Among 12 crystals of space group R3c, one with an elastic constant C44 of 68.7 GPa, within 3.0 GPa, is sought. Candidates are calculated one at a time with MACE-MPA-0 in MACE.

Earlier calculations give the volume per atom of each candidate, as listed below.

\begin{tabular}{lr}
\hline
candidate & volume per atom (Å³) \\
\hline
ScInC3N6 & 14.22 \\
YInO3 & 14.12 \\
AlFeO3 & 9.66 \\
ScFeO3 & 11.32 \\
AlGaO3 & 9.31 \\
CuGeSe3 & 21.24 \\
AlBiSe3 & 25.66 \\
TaAgS3 & 20.31 \\
AlInSe3 & 23.37 \\
DyGaO3 & 11.69 \\
LiTaO3 & 10.87 \\
MnSnO3 & 12.41 \\
\hline
\end{tabular}

Within crystals of space group R3c, volume per atom and elastic constant C44 mostly move in opposite directions in earlier results, with a larger volume per atom giving a lower elastic constant C44. This guides which candidate comes next. First up is ScInC3N6, with a result of 25.0 GPa. That is too low, so a crystal with a smaller volume per atom comes next: AlGaO3, with 9.31 Å³. It gives 105.6 GPa. A linear estimate puts the target near a volume per atom of 11.56 Å³, so DyGaO3, the nearest remaining at 11.69 Å³, comes next. The result is 59.9 GPa. By a straight line through the last two results, the target lies at a volume per atom of roughly 11.23 Å³. Next is ScFeO3 (11.32 Å³), with a result of 69.0 GPa. Its result matches the target of 68.7 GPa within the tolerance, and the search stops after four runs.